This study addressed the pressure required for a lattice parameter b of 3.1661 Å in W2SeS3 (Cm), within 0.0020 Å. The lattice parameter b was calculated with PBE+D3(BJ) using the unnamed code. Only the settings 0, 1, 2, 3 and 4 GPa were available for the calculations.

The starting point was 0 GPa, with a result of 3.1886 Å. Because pressure usually shortens the lattice parameters and the last result was too high, the search proceeded to 2 GPa. This run gave 3.1727 Å.

A straight line through the last two runs reached the target at about 2.8 GPa. The nearest available setting, 3 GPa, gave 3.1653 Å. With this value within the tolerance, the search ended.